# Finding the right pressure for a chosen band gap in AlGaIn2S6 (R3)

The goal is a band gap of 0.858 eV for AlGaIn2S6 (R3), give or take 0.020 eV. The question is what pressure gets there. We use PBE calculations in VASP 6.6.1 to find out. Runs were possible at a fixed set of settings only. These were 0, 1, 2 and 4 GPa.

At 0 GPa, the calculation gives 0.684 eV. The first run sat at one end of the range of settings, and its value was too low. That leaves only settings on one side. The next run uses 1 GPa. It gives 0.776 eV.

Draw a straight line through the last two points. It reaches the target near 1.9 GPa. At 2 GPa, the nearest option, the result is 0.863 eV. The value is within the tolerance. No further runs are needed.